# Ba2IrO4 (I4/mmm): finding the biaxial strain in the (100) plane that gives a chosen mean nearest-neighbour distance

The question here is at which biaxial strain in the (100) plane the mean nearest-neighbour distance of Ba2IrO4 (I4/mmm) reaches 2.2217 Å, within 0.0020 Å. We answer it with PET-MAD-S 1.6 calculations in UPET. Only the settings -0.8, 0, +0.8 and +1.6 % were available for the runs.

We begin at 0 %, which yields 2.2129 Å. Because stretching a crystal usually moves its atoms apart, a result that is too low tells us which side of the range to try next. We therefore choose +1.6 % and obtain 2.2335 Å. From a straight line through the latest two values, the target falls at roughly +0.68 %. Running the nearest setting, +0.8 %, gives 2.2230 Å. This is within the tolerance of the target, so the search ends here.